## Search for the share of Ag replaced by In at which Ag2O3 (Fdd2) reaches a target distance to the site's neighbours

Which share of Ag replaced by In gives Ag2O3 (Fdd2) a distance to the site's neighbours of 2.146 Å, within 0.002 Å? This is determined with r2SCAN+D4 in the unnamed code. Calculations can be run at 0, 8.33, 12.5 and 25 % only.

At 0 % the result is 2.010 Å. Because the first run, at the end of the range, already came out too low, the search moves to the remaining side and continues with 12.5 %: 2.147 Å.

That is close enough to the target, so the search stops here. Exactly 2.146 Å lies at about 12.41 %, by interpolation between runs.